A search among crystals of space group Amm2 that contain oxygen for a given density

We searched among 12 crystals of space group Amm2 that contain oxygen for one with a density of 5.6 g/cm³, within 0.1 g/cm³, calculating the density with PBE in VASP for one candidate at a time.

As a guide to the search, the table below lists the mean atomic mass of each candidate, which is already known.

```
candidate      mean atomic mass (u)
ZrHfGe2O6                      51.1
BaSrZr2O6                      50.3
ZrTi3S5O3                      36.9
RbLuTi2O6                      45.2
ScNb2AlPb4O12                  63.9
NaLaZr2O6                      44.0
ZrSnPb2O6                      72.0
La3AlO6                        54.0
KScZr2O6                       36.2
NaLaHf2O6                      61.5
MgCd2GeO4                      48.2
WMoO6                          47.0
```

The choice of candidates was guided by earlier results for crystals of space group Amm2 that contain oxygen, in which a higher mean atomic mass mostly goes together with a higher density. The first candidate, La3AlO6, gives a density of 6.0 g/cm³. The value exceeds the target, and we therefore selected ZrHfGe2O6, whose mean atomic mass of 51.1 u is lower. Its calculation gives 5.9 g/cm³. A straight line through the last two results puts the target at a mean atomic mass of about 42.4 u. Of those left, NaLaZr2O6 comes nearest (44.0 u), and it gives 5.1 g/cm³. A straight line through the last two results puts the target at a mean atomic mass of about 48.4 u. Of the candidates left, MgCd2GeO4 comes nearest, with 48.2 u. It gives 5.5 g/cm³. This candidate is accordingly the crystal in question, which brought the search to an end.